Question: at which biaxial strain in the (001) plane does the in-plane stress of Hf2TiS6 (C2/m) reach −2.1 GPa, within 0.4 GPa? Calculations with PBE+D3(BJ) in VASP answer it. Runs are available only at -2, -1, +1 and +2 %.

At +1 %, the first run gives 1.7 GPa.

So far the value is too high. The search moves to −2 % because more stretching needs more tensile stress. Result: −3.8 GPa.

The last two runs, joined by a straight line, point to about −1.1 %. The closest available setting is −1 %, which gives −1.8 GPa.

This is within the tolerance. The search ends.

Runs, in the order made:

\begin{tabular}{lr}
\hline
strain (\%) & in-plane stress (GPa) \\
\hline
1 & 1.7 \\
-2 & -3.8 \\
-1 & -1.8 \\
\hline
\end{tabular}